Here we search for an ionisation energy of 6.3 eV, within 0.1 eV, among 9 films with (110) faces. Candidates are calculated one at a time with PBEsol in Quantum ESPRESSO. Earlier calculations give the band gap of each candidate, listed in the table below.

| candidate | crystal structure | film | band gap (eV) |
|---|---|---|---|
| GaAgO2(110) | I-42d | 3.6 Å | 1.79 |
| Ga2InP3(110) | Cmc2_1 | 7.7 Å | 1.76 |
| KF(110) | rock salt | 9.4 Å | 4.73 |
| Y2Sc2InN5(110) | I4mm | 4.7 Å | 0.64 |
| CsI(110) | CsCl type | 9.6 Å | 3.37 |
| MgZnO2(110) | P4/mmm | 4.2 Å | 1.27 |
| BaCaTe2(110) | – | 10 Å, Ca at the surface | 1.50 |
| Mg3ClF5(110) | – | 10 Å, Cl at the surface | 2.76 |
| Ba2LiReO6(110) | Fm-3m | 8.6 Å | 1.66 |

Earlier results tell us something useful here: among films with (110) faces, the ionisation energy is mostly higher when the band gap is larger. The choice of candidates follows this trend.

1. The first candidate is Mg3ClF5(110), and its ionisation energy comes out as 6.5 eV.
2. The value is too high, so we choose GaAgO2(110), which has a smaller band gap of 1.79 eV. The calculation gives 6.3 eV.

This lies within the tolerance of the target, so we have found our crystal.